Which of 12 crystals that contain sulfur has a volume per atom of 25.71 Å³, within 0.60 Å³? The volume per atom is calculated with PET-OMat-S in UPET, one candidate at a time. Each candidate's mean atomic mass is known beforehand and listed below.

```
candidate,mean atomic mass (u)
SrS (rock salt),59.8
Pb8TeSe3S4 (Pm),134.4
BaSrZr2S6 (P-6m2),60.0
Mg2Cd4Te3S3 (P3m1),81.4
Mg6Te5S (Cm),68.0
Ti2SeS (P-6m2),51.7
LiCuAgS2 (I-4m2),48.5
Pb3Se2S (C2/m),135.3
Mg3Cu3SeS5 (P3m1),41.9
CdSnS2 (Pmmm),73.8
Cd2Hg2SeS3 (Amm2),100.1
Li2Pd2PtSN8 (C2/m),40.4
```

Among crystals that contain sulfur, those with a higher mean atomic mass have mostly had a larger volume per atom in earlier results, and the choice of candidates follows this.

The first candidate is Li2Pd2PtSN8, with a volume per atom of 10.94 Å³.

The result is too low, so Pb8TeSe3S4 follows, with a higher mean atomic mass of 134.4 u. It yields 29.13 Å³.

The result is too high, so Cd2Hg2SeS3 follows, with a lower mean atomic mass of 100.1 u. It yields 27.48 Å³.

By a straight line through the last two results, the target lies at a mean atomic mass of about 63.3 u. BaSrZr2S6 (60.0 u) is nearest and yields 25.34 Å³.

With the result inside the tolerance of the target, this crystal is the one sought. The search took four runs.